The task is to find, among 11 crystals of four elements, a crystal with a longitudinal speed of sound of 4.046 km/s, to within 0.080 km/s, calculating one candidate at a time with PET-OMat-S in UPET.

Earlier calculations provide the volume per atom for all of the candidates, collected in this table:

| candidate | structure | volume per atom (Å³) |
|---|---|---|
| Ni4PtSi2Ge | Pmm2 | 12.404 |
| LuV2BiO8 | I-4 | 12.355 |
| ZrHfSi3Ge | Cm | 17.032 |
| Ga3In3Sb5As | Cm | 32.044 |
| HfNb2WSi4 | Pm | 15.624 |
| Al2Ga2InSb5 | Cm | 31.317 |
| AlAuC2N4 | C2/m | 12.262 |
| NiCuAgSn | Pmn2_1 | 15.314 |
| Ti3TaSi4Ge4 | C2 | 15.257 |
| Ca3Ag3Sb2P | P-6 | 23.547 |
| AlGa6As4P3 | R3m | 22.476 |

Earlier results for crystals of four elements show that a larger volume per atom mostly goes with a lower longitudinal speed of sound, and we use that to pick the next candidate.

First up is HfNb2WSi4, which gives 5.890 km/s.

The result is too high, so a crystal with a larger volume per atom comes next: Ga3In3Sb5As, with a volume per atom of 32.044 Å³. It gives 3.652 km/s.

The linear estimate from the last two results is a volume per atom of about 29.153 Å³. Of those left, Al2Ga2InSb5 is nearest, with 31.317 Å³, and it comes out at 3.970 km/s.

That matches the target of 4.046 km/s, so this is the crystal the search was after.